Goal: among 10 crystals that contain bismuth, one with an elastic constant C11 of 26.68 GPa, within 3.00 GPa. I run PBE+D3(BJ) in GPAW on the candidates one after the other. The formation energy for every candidate is known from previous runs. Here they are:

\begin{tabular}{lrr}
\hline
candidate & structure & formation energy (eV/atom) \\
\hline
BiSbTe3 & R3m & -0.17 \\
BiI3 & P-31m & -0.80 \\
BiSbI6 & R3 & -0.74 \\
Bi2Te3 & R-3m & -0.22 \\
Bi2Se3 & R-3m & -0.40 \\
BaLiBi & P-62m & -0.83 \\
BiSbSe3 & R3m & -0.33 \\
BiTe & P-3m1 & -0.19 \\
Bi2S3 & R-3m & -0.48 \\
BiAsTe2Se & R3m & -0.16 \\
\hline
\end{tabular}

Among crystals that contain bismuth, a higher formation energy has mostly gone with a higher elastic constant C11 in earlier results, so I let that guide the choice.

First run: BiSbTe3, with an elastic constant C11 of 77.64 GPa. That is too high, so next is a crystal with a lower formation energy: BiSbI6, at -0.74 eV/atom. It gives 25.39 GPa. That matches 26.68 GPa within tolerance, so I have my crystal.